To identify a crystal with a maximum zone-centre phonon frequency without LO shift of 320 cm⁻¹ (tolerance 20 cm⁻¹) among 14 crystals of space group P2/m, PBE calculations were run in the unnamed plane-wave code for one candidate at a time. Earlier calculations had given the bulk modulus of every candidate. These values are collected in the following table.

```
candidate   bulk modulus (GPa)
ZrSi3O8                  247.4
Al2CuAg                   98.1
KLaZrTiO6                160.9
Zr3GeO8                  196.1
HfW3O8                   246.7
Ca3Mg3N4                  75.5
Pb4Te2SeS                 43.5
NbVW2                    236.8
Sr3Mg3N4                  67.3
Sn4Te2SeS                 45.2
BaMgCd4Sb4                36.9
Mg3Zn3N4                 100.5
TaVW2                    243.8
Zr2HfN3                  253.1
```

Candidates were selected using the trend found earlier for crystals of space group P2/m: a higher bulk modulus mostly came with a higher maximum zone-centre phonon frequency without LO shift.

1. A first calculation for Zr3GeO8 yielded a maximum zone-centre phonon frequency without LO shift of 750 cm⁻¹.
2. The result was too high, so a crystal with a lower bulk modulus was chosen next: Sn4Te2SeS, with a bulk modulus of 45.2 GPa. It gave 144 cm⁻¹.
3. The straight line through the previous two results reached the target at a bulk modulus of about 89.0 GPa. Among those left, Al2CuAg was nearest, at 98.1 GPa, and its result was 320 cm⁻¹.

This crystal was therefore the one sought, and the search ended.